**The mean nearest-neighbour distance of Pt (fcc) as a function of pressure, with a search for a target value**

For Pt (fcc), I want the pressure that puts the mean nearest-neighbour distance at 2.7825 Å, within 0.0010 Å. The runs use PBE in Quantum ESPRESSO. My calculations cover 0, 1.5, 3 and 6 GPa and nothing else.

Starting at 0 GPa, I get 2.8033 Å.

The last result was too high. Since pressure usually brings the atoms closer together, the target lies toward 3 GPa, and that run gave 2.7925 Å.

A linear estimate gives about 5.8 GPa. The nearest setting to that is 6 GPa, where the result is 2.7825 Å.

This result is within the tolerance, which ends the search after three runs.